This entry searches 11 crystals of space group C2/m for one with a formation energy of -0.79 eV/atom, allowing 0.08 eV/atom. I calculate candidates in turn with PET-MAD-S 1.6, using UPET 0.3.1. Each candidate's mean atomic mass is already available and appears in the table below.

| candidate | mean atomic mass (u) |
|---|---|
| Na2In2S3 | 53.11 |
| NaAg4Br5 | 85.40 |
| Nb2AlN3 | 42.47 |
| TiTa5C6 | 85.39 |
| Ca4NbAsS8 | 41.76 |
| BiSbTe4 | 140.19 |
| Zr4Hf3N7 | 71.32 |
| GaIn2Sb2P | 95.64 |
| Ba4P2ClF | 83.21 |
| TaW6 | 183.43 |
| HfNb3N4 | 64.15 |

For crystals of space group C2/m, those whose mean atomic mass is higher have mostly had a formation energy that is higher as well, according to earlier results. That guides which candidate comes next.

I start with GaIn2Sb2P, which gives 0.00 eV/atom. The result is above the target. I turn to a crystal with a lower mean atomic mass, Na2In2S3 (53.11 u), which gives -1.06 eV/atom. A linear estimate from the last two results gives a mean atomic mass of about 63.94 u. The closest remaining candidate is HfNb3N4 (64.15 u). Its result is -1.25 eV/atom. Against the tendency, HfNb3N4 moved the value away from the target. Mean atomic mass is clearly not all that counts. I continue. Since the value is too low, a higher mean atomic mass is needed. TiTa5C6 has 85.39 u and gives -0.81 eV/atom. The search is complete after four runs, since this crystal is the one that was looked for.